Effect of biaxial strain in the (001) plane on the strain normal to the plane of SrCl2 (fluorite), with a target value in view

I search for the biaxial strain in the (001) plane that brings the strain normal to the plane of SrCl2 (fluorite) to 1.1 % ± 0.1 %, calculating with PBE in the unnamed code. I can run calculations only at the following settings: -2, -1, +1 and +2 %.

At +2 %, the result is −0.9 %. So far the result is too low. Because a crystal that is stretched in a plane usually gets thinner across it, the next run used +1 %. It gives −0.5 %. A straight line through the last two runs reaches the target at about −3.0 %. The nearest available setting is −2 %, which gives 1.1 %. −2 % gives 1.1 %, which is close enough to 1.1 %. That completes the search in three runs.